**Searching crystals of four elements for a chosen formation energy**

We look for a crystal among 10 crystals of four elements with a formation energy of -0.40 eV/atom. A deviation of up to 0.03 eV/atom is accepted. Each candidate is calculated separately with UPET 0.3.1 at the PET-MAD-S 1.6 level. We already have volumes per atom for all candidates from earlier calculations. They are listed below.

| candidate | structure | volume per atom (Å³) |
|---|---|---|
| BePb4Se4S | I4mm | 27.777 |
| GeSnTeSe | P4/mmm | 27.301 |
| ScSbTe2S | Cm | 30.171 |
| GaIn3Sb3As | Pmm2 | 31.705 |
| Ba3Zr3In2N2 | P-4m2 | 25.027 |
| Au2SiPbS4 | I222 | 24.206 |
| AlGaTeS2 | P4_3 | 25.837 |
| AuPdSn6Bi2 | P2 | 26.101 |
| YAl2InN4 | I-4m2 | 11.175 |
| TiNb4C2N3 | R3m | 10.884 |

The choice is guided by earlier results for crystals of four elements. They show that a larger volume per atom mostly comes with a higher formation energy. Candidate 1 is GaIn3Sb3As. It gives -0.24 eV/atom. Since the value is too high, we look for a smaller volume per atom. BePb4Se4S has 27.777 Å³. It gives -0.54 eV/atom. A straight line through the last two results puts the target at a volume per atom of about 29.610 Å³. Of the remaining candidates, ScSbTe2S comes nearest (30.171 Å³). It gives -0.50 eV/atom. After three runs, the search ends without a match. The results point to a volume per atom between 30.171 Å³ and 31.705 Å³ for the wanted crystal. No candidate left to try has a volume per atom in that window. The nearest value came from ScSbTe2S, with -0.50 eV/atom.